The question is: what pressure brings the density of FeCo6Pt7 (P4/mmm) to 15.826 g/cm³, to within 0.060 g/cm³? The calculations use PET-OMat-S in UPET 0.3.1. Runs can be done at 0, 2.5, 5 and 10 GPa, and at no other setting.

At 0 GPa, the first run gives 15.567 g/cm³. At this point the result is too low. It is known that pressure raises the density. Applying this, the next setting is 2.5 GPa, and the run gives 15.839 g/cm³. The result meets the target of 15.826 g/cm³ within the tolerance. The search stops here.